We want the biaxial strain in the (100) plane at which Mg6ZnO7 (C2/m) has a band gap of 3.70 eV, to within 0.01 eV. The runs use PBE in SIESTA 5.4.2. The geometries come from an earlier relaxation with PBEsol, not from the method used for the values. The available settings are -1, -0.5, 0, +0.5 and +1 %. There are no runs at any other setting.

Starting point: -1 %, which gives 3.88 eV. We started at one end of the settings and landed too high. So the search continues on the only side left, with 0 %, giving 3.79 eV. On a straight line through the last two results, the target sits at about +1.00 %. At +1 %, the nearest setting, we get 3.69 eV. That is within the tolerance, so the search stops here.